SiO2 (P4_12_12): determination of the thickness of a film with (001) faces that yields a specified electron affinity

Calculations with r2SCAN in the unnamed plane-wave code were used to establish at which thickness of a film with (001) faces the electron affinity of SiO2 (P4_12_12) comes to 4.14 eV, with a tolerance of 0.02 eV. Of all conceivable settings, runs are possible only at 5.3, 10.6, 15.8 and 21.1 Å.

The first run, at 21.1 Å, gave 3.83 eV. The first run was made at the extreme end of the available settings, and its result was too low. Only settings on one side therefore remain, and 10.6 Å was taken next. It gave 3.94 eV. The step was too small. A run further along, at 5.3 Å, resulted in 4.14 eV. With this result inside the tolerance, the search was concluded after three runs.

The runs are summarised below in chronological order.

```
thickness (Å)  electron affinity (eV)
21.1                             3.83
10.6                             3.94
5.3                              4.14
```